At which pressure does the lattice parameter a of BiFeO3 (R3c) reach 5.5780 Å, within 0.0030 Å? Calculations with PBE in GPAW 26.7.0 are used to find it. The available settings are 0, 1.5, 3, 4.5 and 6 GPa, and runs at any other setting are not possible.

The search begins at 0 GPa, which gives 5.6287 Å. Value too high. The correction follows from the fact that pressure usually shortens the lattice parameters, so 3 GPa is run next and gives 5.5939 Å.

A linear estimate from the last two runs puts the target near 4.4 GPa. The next run is at 4.5 GPa, the closest setting available, and gives 5.5791 Å. This is within the tolerance, and the search ends after three runs.

The runs are summarized below in the order in which they were performed.

| pressure (GPa) | a (Å) |
|---|---|
| 0 | 5.6287 |
| 3 | 5.5939 |
| 4.5 | 5.5791 |